**Finding a crystal with a chosen formation energy among crystals that contain zirconium**

Among 11 crystals that contain zirconium, we look for one with a formation energy of -2.4717 eV/atom within 0.0900 eV/atom, calculating the formation energy with PBE in VASP for one candidate at a time. Earlier calculations give the mean nearest-neighbour distance of each candidate, as the following table lists.

| candidate | mean nearest-neighbour distance (Å) |
|---|---|
| ZrSiGe2O6 (P4/mmm) | 2.011 |
| ZrNbO4 (P2_12_12) | 2.014 |
| ZrAl2PbO6 (R32) | 1.991 |
| Zr2InAgO6 (I-42m) | 2.174 |
| Ba2SrZrSn2O9 (P3m1) | 2.249 |
| ZrHfSiGeO8 (I-4) | 1.799 |
| Zr7HfSi8 (C2) | 2.593 |
| ZrRuSi2 (P4/mmm) | 2.767 |
| ZrHfTi2Si2Ge2 (Pm) | 2.590 |
| ZrSi (rock salt) | 2.699 |
| ZrGeO4 (P2/c) | 1.932 |

Earlier results establish a rule that holds for crystals that contain zirconium: the mean nearest-neighbour distance and the formation energy mostly rise together. This rule steers the search.

1. Our first calculation, for ZrHfTi2Si2Ge2, gives a formation energy of -0.7310 eV/atom.
2. The value exceeds the target, so we move to ZrAl2PbO6, whose mean nearest-neighbour distance of 1.991 Å is smaller. It gives -2.5420 eV/atom.

With this value within the tolerance, the search has found its crystal after two runs.